### The density of crystals of three elements: looking for a match

Using PBE in SIESTA, we calculate the density of 13 crystals of three elements, one at a time, until we find one at 3.322 g/cm³ within 0.300 g/cm³.

The following table gives the known mean atomic mass for every candidate.

```
candidate,structure,mean atomic mass (u)
Sc3AlN,Pm-3m,35.17
Si5SnC2,P-42m,35.39
Cu2SO,R-3m,43.79
TaWSi4,Cmme,79.52
Mn6PtIr,P-6m2,89.62
MnPdSb,half-Heusler,94.37
TiWGe,R3m,101.45
CuAg3I4,R-3m,111.84
Si3GeO8,C2,23.74
Li7InO4,C2/m,18.95
BaNi2As2,C2/m,80.91
Ti6ZnSn,P-6m2,58.91
LaNi2Sn2,I4/mmm,98.74
```

We can use what earlier results tell us about crystals of three elements. In these, the ones with a higher mean atomic mass mostly also have a higher density, and this steers the search.

The first candidate is Si3GeO8, and its density comes out at 2.841 g/cm³.

We are too low, which points to a crystal with a higher mean atomic mass. With 35.17 u, Sc3AlN fits, and it gives 3.370 g/cm³.

With that, this crystal meets the target of 3.322 g/cm³, and no further candidates need checking.